**Films that contain silicon screened for work function**

The question is which of 14 films that contain silicon has a work function of 3.998 eV, within 0.030 eV. I calculated the work function for one candidate at a time, with PBE in GPAW 26.7.0. Earlier calculations give the mean nearest-neighbour distance of each candidate. Here they are:

| candidate | crystal structure | film | mean nearest-neighbour distance (Å) |
|---|---|---|---|
| Ni2SiGe(100) | Pmn2_1 | 3.4 Å | 2.2289 |
| SnGeSiC(11-20) | R3m | 5.7 Å | 2.0665 |
| TaIrSi(010) | Pnma | 3.8 Å | 2.5282 |
| HfWMoSi6(001) | – | 10 Å, Hf at the surface | 2.5650 |
| Zr2Si3Ge(001) | C2/m | 7.4 Å | 2.5603 |
| VW2Si6(001) | Fmmm | 6.8 Å | 2.5169 |
| MoSiGe(001) | Cmcm | 7.0 Å | 2.5690 |
| TiRuSi(001) | Pnma | 14.5 Å | 2.4670 |
| W2SiGe3(010) | Amm2 | 7.0 Å | 2.5702 |
| NiSi2(111) | fluorite | 15.7 Å | 2.3439 |
| TiPdSi2(010) | P2_1/m | 7.1 Å | 2.4397 |
| LaAu2Si2(100) | I4/mmm | 8.8 Å | 2.6360 |
| PdPtSi4(11-20) | R-3m | 8.7 Å | 2.5045 |
| Co3Cu2Si4(111) | – | 9 Å, Cu at the surface | 2.2827 |

For films that contain silicon, earlier results link the two properties in opposite directions. Those with a larger mean nearest-neighbour distance mostly have a smaller work function. I picked candidates on that basis.

1. MoSiGe(001) came first. Its work function is 4.231 eV.
2. The result is above the target. I moved to a crystal with a larger mean nearest-neighbour distance, LaAu2Si2(100) with 2.6360 Å. It comes out at 4.011 eV.

That matches the target of 3.998 eV. The search ends with this crystal, after two runs.